Calculations with PBE in Quantum ESPRESSO 7.5 serve to establish the pressure at which C (diamond) attains a change in volume per atom of -0.7 %, within 0.1 %. The available runs are restricted to the settings 3, 6, 9 and 12 GPa.

The search starts at 9 GPa, where the result is -2.0 %.

This is below the target, and a single run does not show in which direction to move. A second run is therefore made at 3 GPa. It gives -0.7 %.

With this result the target of -0.7 % is met within the tolerance, and the search ends.